We want the share of O replaced by S at which Li3AlGa2O6 (C2/m) has a volume per atom of 10.2 Å³, within 0.4 Å³. The calculations for this are done with SevenNet-0 in SevenNet. One practical point before we go on: calculations can be done only at 0, 16.7, 83.3 and 100 %.

We start at 100 % and get 16.6 Å³. Here is what we know so far: the first run used the end of the range, and its value is too high. The remaining settings all lie on one side of it. Trying 83.3 % next, we get 15.9 Å³. That was the right direction, but we are still short of the target. Going on to 16.7 % gives 10.1 Å³. We have hit the target of 10.2 Å³ closely enough, so no more runs are needed. In total the search took three runs.

For an overview, the following table collects all the runs in the order they were carried out.

```
share replaced (%),volume per atom (Å³)
100,16.6
83.3,15.9
16.7,10.1
```